# The share of Al replaced by In at which Al2S3 (R-3c) reaches a chosen band gap

We look for the share of Al replaced by In that brings the band gap of Al2S3 (R-3c) to 2.550 eV, allowing a deviation of 0.090 eV. The runs are revPBE calculations carried out in ABINIT. The crystal structures had been relaxed beforehand with a different method, PBEsol. Calculations are available only at 0, 25, 50, 75 and 100 %, so the answer has to be chosen from among these settings.

The first run, at 75 %, gives 1.092 eV. The result falls short of the target, and one run cannot tell us which way to go. A second run at 100 % gives 0.636 eV. The direction was wrong. Going to the other side, to 25 %, yields 2.286 eV. Since the last step helped without reaching the target, we continue in the same direction to 0 %. The result is 2.524 eV. This meets the target of 2.550 eV within the tolerance, which ends the search.